The objective is to find, among 10 crystals that contain molybdenum, a crystal whose formation energy is −0.3716 eV/atom within 0.0400 eV/atom. Each candidate is calculated separately with r2SCAN+D3(BJ) in VASP 6.6.1. For each candidate, the volume per atom is already known from previous calculations and is listed below.

```
candidate   structure  volume per atom (Å³)
WMoTeS3            Pm                 19.98
WMo2S6          P-6m2                 18.43
WMo3S12            P4                 23.63
CdMoTeO6      P-42_1m                 13.88
ZrMoS4             Cm                 19.72
WMoTe4         P2_1/m                 25.90
TaW2MoS8         Pmm2                 18.25
ReMo3S8          Imm2                 17.82
WMo3Te7S           Pm                 24.83
W2MoTe3Se3         Cm                 22.85
```

Earlier results for crystals that contain molybdenum show that those with a larger volume per atom mostly have a higher formation energy. This guides the choice of the next candidate.

1. Starting with WMoTeS3, the calculation yields a formation energy of −0.7833 eV/atom.
2. To raise the result, the next crystal has a larger volume per atom: W2MoTe3Se3, at 22.85 Å³. Its calculation gives −0.3835 eV/atom.

This crystal matches the target of −0.3716 eV/atom within the tolerance. The search ends after two runs.